We want to find the pressure at which the lattice parameter b of TaVO5 (P2_1/m) reaches 3.6071 Å, within 0.0060 Å. We answer this with calculations using PBEsol in VASP 6.6.1. Only the following settings are possible for the runs: 0, 5, 10 and 20 GPa.

We start at 0 GPa. The result is 3.7176 Å. It is known that pressure usually shortens the lattice parameters. The current value is too high, so the next setting was 5 GPa. This run gave 3.6856 Å. Fitting a straight line to the last two runs, we expect the target at about 17.3 GPa. We run at 20 GPa, as close as we can get. The result is 3.6034 Å. This result is within the tolerance. The search took three runs in total.

Every run from the steps above appears in the table below, with the first run at the top.

```json
[
  {"pressure (GPa)": 0, "b (Å)": 3.7176},
  {"pressure (GPa)": 5, "b (Å)": 3.6856},
  {"pressure (GPa)": 20, "b (Å)": 3.6034}
]
```